# Pressure as a control on the volume per atom of ScVSbP (P6_3mc)

At which pressure does the volume per atom of ScVSbP (P6_3mc) reach 17.34 Å³, within 0.10 Å³? I answer this question with calculations using PET-MAD-S 1.6 in UPET 0.3.1. The available data are limited to the settings 0, 5, 10, 15 and 20 GPa.

The first run, at 0 GPa, gives 18.53 Å³.

The search has so far produced a value that is too high. As pressure lowers the volume per atom, the setting to try next is 5 GPa. Its result is 17.71 Å³.

Since the last change brought the value closer but not close enough, I went further, to 10 GPa, where the result is 17.06 Å³.

Between 5 GPa and 10 GPa, which are adjacent among the available settings, the result passes through 17.34 Å³, but neither setting gives a value within the tolerance. I therefore report 10 GPa as the closest, with 17.06 Å³. Linear interpolation places the target at about 7.8 GPa.